Using PBEsol in GPAW 26.7.0, the formation energy of 10 crystals that contain aluminium is calculated one candidate at a time until one lies within 0.090 eV/atom of -3.014 eV/atom.

The volume per atom of each candidate, known from earlier calculations, is listed below.

| candidate | structure | volume per atom (Å³) |
|---|---|---|
| AlGa2BAs4 | P3m1 | 20.6 |
| LaAlGa2S6 | P4/mmm | 20.9 |
| Al2RhIr | Heusler | 13.3 |
| Sr2AlBiO6 | P4/mmm | 12.9 |
| MgAl2O4 | spinel | 9.6 |
| AlGa2In2As5 | Cm | 24.9 |
| Al5Pt | P4/mmm | 15.6 |
| AlInAs2 | P3m1 | 25.4 |
| Ti3Al4Ni2 | C222 | 14.7 |
| Al2Cu5Rh | R-3m | 12.4 |

Earlier results for crystals that contain aluminium show that those with a larger volume per atom mostly have a higher formation energy. This trend guides the choice of candidates.

Starting with Sr2AlBiO6, the result is -2.247 eV/atom.

This is too high, so a crystal with a smaller volume per atom is next: MgAl2O4, with a volume per atom of 9.6 Å³. It gives -3.020 eV/atom.

At -3.020 eV/atom, the result for MgAl2O4 satisfies the target of -3.014 eV/atom. In total, two runs were made.